Searching crystals of space group R-3m that contain silver for a given formation energy

One of 13 crystals of space group R-3m that contain silver is to be found whose formation energy is 0.231 eV/atom, to within 0.030 eV/atom. PBEsol calculations in SIESTA treat one candidate at a time.

Already known for every candidate is its mean atomic mass:

| candidate | mean atomic mass (u) |
|---|---|
| AlGaAg2O4 | 47 |
| LiInAg6O4 | 69 |
| Al3Ag | 47 |
| NiAg | 83 |
| AlAg | 67 |
| AgMo | 102 |
| AgSn2 | 115 |
| Co3Ag2 | 79 |
| Ag4Te3 | 116 |
| NbAg | 100 |
| InAg | 111 |
| Ni3Ag2 | 78 |
| ZnAg3 | 97 |

In earlier results for crystals of space group R-3m that contain silver, mean atomic masses and formation energies mostly rise together. A higher mean atomic mass thus suggests a higher formation energy.

First candidate: NiAg, with 0.331 eV/atom. Since the value is too high, the next candidate has a lower mean atomic mass: Co3Ag2, with 79 u. Result: 0.288 eV/atom. The result is above the target. A lower mean atomic mass is needed, so Ni3Ag2 (78 u) comes next and gives 0.235 eV/atom. That is the crystal we were looking for, found after three runs.